For NiCu (P4/mmm), the question was at which biaxial strain in the (100) plane its volume per atom would equal 11.20 Å³, within 0.03 Å³. It was answered with PET-OMAD-S calculations run in UPET. No runs were possible at settings other than 0, +1.5, +3 and +4.5 %.

The first calculation was done at 0 % and gave 10.76 Å³. The value so far was too low. Since stretching a crystal usually gives it more volume, the next run used +3 %, which gave 11.19 Å³. This met the target within the tolerance. In all, two runs were made.